Calculations with PBEsol in VASP were made to find at which shear strain between [010] and [001] the mean nearest-neighbour distance of Co3Rh2Ir (Cm) would come to 2.499 Å, with a tolerance of 0.002 Å. No settings other than 0, +2.25, +4.5 and +6.75 % could be used for the runs.

The value obtained in the first run, at 0 %, was 2.524 Å. The first run used the extreme setting at one end of the available range, and its value was already too high. Only settings on one side of it could therefore bring the value down, and the next run used +4.5 %, which gave 2.499 Å. It fell within the tolerance, so the search stopped at this point.